## HfTi2Nb3N6 (Pmm2): adjusting share of Nb replaced by Ta to reach a given lattice parameter c

At what share of Nb replaced by Ta does the lattice parameter c of HfTi2Nb3N6 (Pmm2) reach 9.352 Å, within 0.002 Å? We answer this with PBE calculations in the unnamed code. Calculations can only be run at the following settings: 0, 33.3, 66.7 and 100 %.

A first calculation at 66.7 % yields 9.362 Å. That is too high, and one run does not show which way to go, so we tried 0 % next, which gives 9.391 Å. The last two points, joined by a straight line, meet the target at about 90 %. We used 100 %, the nearest setting, which gives 9.351 Å. This is close enough to 9.352 Å, and the search ends after three runs.